Looking for the biaxial strain in the (0001) plane that gives GeC (P6_3mc) the wanted volume per atom

Looking for the biaxial strain in the (0001) plane that puts the volume per atom of GeC (P6_3mc) at 11.564 Å³ to within 0.040 Å³, using SCAN calculations in GPAW 26.7.0. The available settings are limited to -2, -1, 0, +1 and +2 %, and the answer must be sought among these.

We started at 0 % and got 11.958 Å³. The value so far is too high. Since stretching a crystal usually gives it more volume, the next run uses −2 %, which gives 11.540 Å³. This falls within the tolerance of the target, and the search ends after two runs. Between the runs, interpolation gives about −1.89 % for exactly 11.564 Å³.